At which biaxial strain in the (0001) plane does the volume per atom of TiMoSe2S2 (P-6m2) reach 18.727 Å³, within 0.040 Å³? PBE+D3(BJ) calculations in GPAW answer this. Calculations are available only at -3, -2, -1 and 0 %.

First run: 0 %, giving 18.979 Å³. The current result is too high, and stretching a crystal usually gives it more volume. The search therefore moves to −2 %. This gives 18.434 Å³. The last two results, joined by a straight line, point to about −0.9 %. At −1 %, the nearest setting, the result is 18.702 Å³. This value is close enough to 18.727 Å³, so no further runs are needed. Total: three runs.